**Search among films with (11-20) faces by surface energy**

Among 11 films with (11-20) faces, the aim is a surface energy of 0.601 J/m² within 0.100 J/m². Candidates are calculated one after another with PBE in GPAW. The table below lists the mean nearest-neighbour distance of each candidate, taken from earlier calculations.

```
candidate	crystal structure	film	mean nearest-neighbour distance (Å)
MgGeN2(11-20)	P3m1	8.1 Å	1.8793
CdSnTe2(11-20)	R-3m	6.7 Å	2.9256
Al4CoRu(11-20)	R-3m	4.1 Å	2.3697
HfNbC2(11-20)	R-3m	6.4 Å	2.1145
ScTaC2(11-20)	R-3m	9.6 Å	2.1427
Ti3Pt3SiGe2(11-20)	P3m1	6.3 Å	2.5132
CaAlSi(11-20)	P-6m2	8.4 Å	2.6869
Nb2C(11-20)	CdI2 type	4.7 Å	2.0978
SrCuP(11-20)	P6_3/mmc	4.1 Å	2.4762
CsKBr2(11-20)	R-3m	5.0 Å	3.2414
Mg2AsI(11-20)	R3m	8.8 Å	2.6092
```

Earlier results for films with (11-20) faces show that those with a larger mean nearest-neighbour distance mostly have a lower surface energy. This guides the choice of candidates. The first candidate is Nb2C(11-20), with a surface energy of 2.950 J/m². With the value above the target, CdSnTe2(11-20) is tried next for its larger mean nearest-neighbour distance of 2.9256 Å. The result is 0.332 J/m². From a linear estimate through the last two results, the target lies near a mean nearest-neighbour distance of 2.8405 Å. The closest remaining candidate is CaAlSi(11-20), at 2.6869 Å, which gives 0.993 J/m². For a target of 0.601 J/m², the expected mean nearest-neighbour distance range is 2.6869 Å to 2.9256 Å, given the results so far and the rule that steered the search. Among the candidates not yet tried, none lies in it. The closest computed value is 0.332 J/m², belonging to CdSnTe2(11-20).